## Finding the strain along [001] under uniaxial stress that gives Ta2W2Si5Ge3 (Pm) a chosen density

Using r2SCAN in GPAW 26.7.0, we look for the strain along [001] under uniaxial stress that brings the density of Ta2W2Si5Ge3 (Pm) to 10.060 g/cm³, within 0.010 g/cm³. The runs can only be made at the following settings: 0, +1.2, +2.4 and +3.6 %.

The first run, at 0 %, gives 10.326 g/cm³. At this point the value is too high. It is known that stretching a crystal usually lowers its density, so the search moves to +2.4 %. The result there is 10.144 g/cm³. A straight line through the last two runs reaches the target at about +3.5 %. The nearest available setting is +3.6 %, which gives 10.056 g/cm³. That is close enough to 10.060 g/cm³, and no further runs are needed.